## Finding the biaxial strain in the (010) plane that gives HfSnO4 (P2/c) the wanted band gap

This entry searches for the biaxial strain in the (010) plane at which the band gap of HfSnO4 (P2/c) is 3.234 eV, allowing 0.006 eV. PBE calculations in VASP supply the values. For reference, the settings that can be run are -3.6, -2.4, -1.2 and 0 %. Values in between cannot be computed directly.

At 0 % the result is 3.178 eV. Only one direction is open now. The first run used the setting at the edge of the range and fell short, so the next run uses -1.2 %. Its result is 3.232 eV. The run at -1.2 %, with 3.232 eV, meets the target. Two runs were needed.